Which biaxial strain in the (11-20) plane gives LaCeH6 (R-3m) the wanted volume per atom

At which biaxial strain in the (11-20) plane does the volume per atom of LaCeH6 (R-3m) come to 10.13 Å³, within 0.03 Å³? This was answered with PET-OMat-S calculations in UPET 0.3.1. Runs were possible only at -3.6, -2.4, -1.2 and 0 %.

Run 1 was made at -1.2 % and gave 10.33 Å³.
The last value came out too high. As stretching a crystal usually gives it more volume, the appropriate side was clear, and -3.6 % produced 9.96 Å³.
A linear estimate from the last two runs put the target near -2.5 %. The run at -2.4 %, the closest setting available, gave 10.14 Å³.
The result fell inside the tolerance, so no further runs were made. The search took three runs.